This section locates, by PBEsol calculations in Quantum ESPRESSO, the strain along [0001] under uniaxial stress for which the phonon-limited hole mobility at 300 K across the stress of InN (wurtzite) equals 62.0 cm²/(V s) within 0.6 cm²/(V s). For the mobility, the bands were fitted to HSE06 in VASP, and the electron–phonon couplings come from a GGA in Quantum ESPRESSO. Calculations are available only at -1, -0.5, 0, +0.5 and +1 %.

A first run at +0.5 % returns 59.7 cm²/(V s). Since the result falls short of the target and the direction of change is not yet known, a second run follows at -0.5 %, yielding 52.6 cm²/(V s). Drawing a straight line through the last two results gives about +0.82 % for the target. At +1 %, the nearest setting available, the result is 61.8 cm²/(V s). The result meets the target of 62.0 cm²/(V s) within the tolerance, ending the search after three runs.